**Finding a suitable basal-plane lattice thermal conductivity at 300 K among crystals of three elements**

Which of 10 crystals of three elements has a basal-plane lattice thermal conductivity at 300 K of 11.1 W/(m K), to within 1.0 W/(m K)? We calculate the basal-plane lattice thermal conductivity at 300 K for one candidate at a time, using r2SCAN in the unnamed plane-wave code.

Before we begin, it helps to look at the transverse speed of sound of each candidate, known from earlier calculations.

```
candidate  structure  transverse speed of sound (km/s)
Ga5InAs6        P3m1                               2.8
AlCuSe2        I-42d                               2.6
ScInO3           R32                               3.7
CdPbAs2        I-42d                               1.8
GaInO3           R32                               3.4
CuInS2         P-4m2                               2.4
LiAlO2      P4_12_12                               4.6
Ga3As2P        I-4m2                               3.2
Al6AsN5         P31m                               5.4
Zr2N2O        I4/mmm                               3.1
```

In earlier results for crystals of three elements, the transverse speed of sound and the basal-plane lattice thermal conductivity at 300 K mostly rise together, with a higher transverse speed of sound going with a higher basal-plane lattice thermal conductivity at 300 K. This tells us which candidate to pick.

The first candidate is Zr2N2O. Its basal-plane lattice thermal conductivity at 300 K comes out as 28.9 W/(m K). Since the value is too high, we look for a lower transverse speed of sound. CdPbAs2 has 1.8 km/s, and its result is 8.3 W/(m K). If we draw a straight line through the last two results, the target falls at a transverse speed of sound of roughly 2.0 km/s. The closest remaining candidate is CuInS2 (2.4 km/s), which gives 10.5 W/(m K). This is close enough, so this crystal is our answer after three runs.